At what share of Ge replaced by Sn does the volume per atom of SiGe3S8 (C2) reach 25.03 Å³, within 0.20 Å³? We answer this with PBE calculations in VASP 6.6.1. Runs are limited to 0, 33.3, 66.7 and 100 %, and no intermediate settings are available.

A first calculation is made at 33.3 % and gives 25.69 Å³. As the result is too high and the direction of change is not yet known, a second calculation follows at 100 %. It yields 28.08 Å³. A straight line through the last two runs reaches the target at about 15 %. The nearest available setting is 0 %, which gives 24.59 Å³. Between the neighbouring settings 0 % and 33.3 % the result passes the target of 25.03 Å³, but neither of them falls within the tolerance. Of the two, 0 % comes closest, with 24.59 Å³. Interpolating linearly, the target would be reached at about 13 %.

A summary of these runs, in the order in which they were performed, is given in the following table.

<table>
<tr><th>share replaced (%)</th><th>volume per atom (Å³)</th></tr>
<tr><td>33.3</td><td>25.69</td></tr>
<tr><td>100</td><td>28.08</td></tr>
<tr><td>0</td><td>24.59</td></tr>
</table>